**Hf2Au (I4/mmm): share of Hf replaced by Nb required for a target lattice parameter a**

The share of Hf replaced by Nb is sought at which Hf2Au (I4/mmm) has a lattice parameter a of 3.2422 Å, within 0.0008 Å, using calculations with PBE in VASP 6.6.1. No settings other than 0, 5.56, 10 and 25 % were accessible to the calculations.

Starting at 10 %, the result is 3.2404 Å.

The value falls short of the target, and the way to go is not yet known. A run at 25 % gives 3.1441 Å.

The last step went the wrong way, so the next run is at 5.56 %, on the other side. It gives 3.2424 Å.

The result meets the target of 3.2422 Å within the tolerance, so the search stops here.

By interpolation between the runs, the setting for exactly 3.2422 Å is about 6.00 %.